The uniaxial stress of WMo2S6 (Cm) depends on the strain along [010] under uniaxial stress. We look for the strain along [010] under uniaxial stress that gives 1.04 GPa, within 0.20 GPa. For this we run GFN1-xTB calculations in tblite. The calculations can be done only at -1.5, -0.75, +0.75 and +1.5 %.

A first run at -1.5 % gives -2.50 GPa. Our value is too low. It is known that more stretching needs more tensile stress. This points to +0.75 % as the next setting. With +0.75 %, the value is 1.16 GPa. The tolerance is met. The search took two runs in total.